The aim is to find the strain along [001] under uniaxial stress at which the mean nearest-neighbour distance of AlF3 (ReO3 type) reaches 1.795 Å, within 0.001 Å. Calculations with PBEsol in Quantum ESPRESSO 7.5 answer this. Each calculation must use one of the settings -1.5, 0, +1.5 and +3 %. Settings outside this list are not available.

The first run, at 0 %, gives 1.807 Å.

It is known that stretching a crystal usually moves its atoms apart. With the current value too high, this fixes the side on which the next setting lies. The run at −1.5 % gave 1.795 Å.

With this result, the target of 1.795 Å is met within the tolerance. The search is complete.